The question is which of 11 films that contain antimony has a work function of 4.63 eV, within 0.05 eV. The work function is calculated with r2SCAN in the unnamed plane-wave code, one candidate after the other. Earlier calculations provide the mean nearest-neighbour distance for all candidates, as listed here.

| candidate | crystal structure | film | mean nearest-neighbour distance (Å) |
|---|---|---|---|
| Li3Cu3Sb2(100) | – | 9 Å, Li at the surface | 2.581 |
| In4Sb2AsP(11-20) | – | 8 Å, As at the surface | 2.752 |
| Cu3SbTe4(100) | I-42m | 6.0 Å | 2.594 |
| ThSb(001) | rock salt | 18.9 Å | 3.138 |
| InBiSbAs(11-20) | R3m | 6.2 Å | 2.813 |
| Y2AlRe2Sb(010) | Amm2 | 6.3 Å | 2.662 |
| YScSb(100) | P4/nmm | 4.3 Å | 3.038 |
| SrCaSb(100) | I4/mmm | 7.2 Å | 3.279 |
| Ti5Sn2Sb8(101) | – | 11 Å, Sn at the surface | 2.788 |
| NiSb2(010) | Pnnm | 15.7 Å | 2.511 |
| Zr6ZnSb2(10-10) | P-62m | 13.2 Å | 2.845 |

Among films that contain antimony, a larger mean nearest-neighbour distance mostly goes with a smaller work function. Earlier results show this, and the search uses it.

First we calculate Zr6ZnSb2(10-10). The work function is 3.66 eV. The result is below the target. Next is NiSb2(010), whose mean nearest-neighbour distance is smaller, at 2.511 Å. It gives 4.60 eV. The search is complete. This is the crystal it was looking for.